## Finding the biaxial strain in the (001) plane that gives SrCaTi2O6 (I-42m) a chosen mean nearest-neighbour distance

At which biaxial strain in the (001) plane does the mean nearest-neighbour distance of SrCaTi2O6 (I-42m) come to 2.0445 Å, within 0.0020 Å? We answer this with optB88-vdW calculations in CP2K. We can run the calculation at -4.5, -3, -1.5 and 0 %, and at no other setting.

The first run is at −3 %. It gives 2.0548 Å. The value so far is too high. We know that stretching a crystal usually moves its atoms apart. The next setting is therefore −4.5 %. It gives 2.0453 Å. That lies within the tolerance. The search took two runs.